**Screening films with (010) faces for a target electron affinity**

We searched among 10 films with (010) faces for one with an electron affinity of 2.70 eV, within 0.08 eV, calculating the electron affinity with r2SCAN in VASP for one candidate at a time. Prior to these calculations, the crystal structures were relaxed with PBE.

Earlier calculations provide the band gap for each candidate, and these values are collected in the following table.

```
candidate	crystal structure	film	band gap (eV)
ZrHfO4(010)	P2_1/m	7.2 Å	4.05
Si2Ge2SnC(010)	Cm	3.7 Å	0.93
AlH3(010)	Pnnm	3.7 Å	3.86
Al5GaSb6(010)	Cm	19.8 Å	0.93
Zn2Hg3Te4Se(010)	Cm	4.5 Å	1.84
AlBN2(010)	–	10 Å, Al at the surface	2.45
AlGa2InP4(010)	Cm	9.9 Å	1.81
BaI2(010)	Pnma	8.2 Å	4.17
SnPbTeS(010)	Cm	6.6 Å	0.56
Zr2HfO6(010)	–	8 Å, Hf at the surface	2.45
```

The choice of candidates was guided by earlier results for films with (010) faces, in which a larger band gap mostly goes together with a smaller electron affinity. We began with AlBN2(010), for which the calculation yields 2.94 eV. This is above the target, so we turned to a crystal with a larger band gap, namely AlH3(010) (3.86 eV), which gives 2.69 eV. With agreement within the tolerance, this crystal is the one sought, found after two runs.